## Target formation energy: a search over crystals of space group P4mm

This section looks for a formation energy of −0.739 eV/atom among 11 crystals of space group P4mm, with a tolerance of 0.100 eV/atom. Calculations use r2SCAN in the unnamed code and are done one by one. For each candidate, the mean atomic mass is known in advance. The values are:

```
candidate    mean atomic mass (u)
Ta2Pt3Ir3B2                   155
Nb2Cr2CN                       53
Sc2V2SiGe                      49
TaCuRhRu                      112
Ni2Ir2SiGe                    100
W2Si3Ge                        87
Ti2W2SiGe                      94
TiCuPtW                       123
YbTiWO6                        56
SrTiO3                         37
TiAlCoRh                       59
```

Among crystals of space group P4mm, earlier results link a higher mean atomic mass to a higher formation energy in most cases. We use this to choose.

1. The first candidate is SrTiO3. Its formation energy comes out at −3.459 eV/atom.
2. To bring the value up, a crystal with a higher mean atomic mass is chosen. This is TiCuPtW (123 u), which gives −0.177 eV/atom.
3. A linear estimate from the last two results gives a mean atomic mass of about 108 u. The closest remaining candidate is TaCuRhRu (112 u), which gives −0.334 eV/atom.
4. The linear estimate for the mean atomic mass is about 84 u. W2Si3Ge comes closest among the remaining candidates, at 87 u. Result: −0.184 eV/atom.
5. The result for W2Si3Ge moved away from the target, against the rule of thumb. The mean atomic mass is not all that counts. The search continues. To bring the value down, a crystal with a lower mean atomic mass is chosen. This is TiAlCoRh (59 u), which gives −0.726 eV/atom.

That is within the tolerance, so this crystal is the one sought. The search took five runs.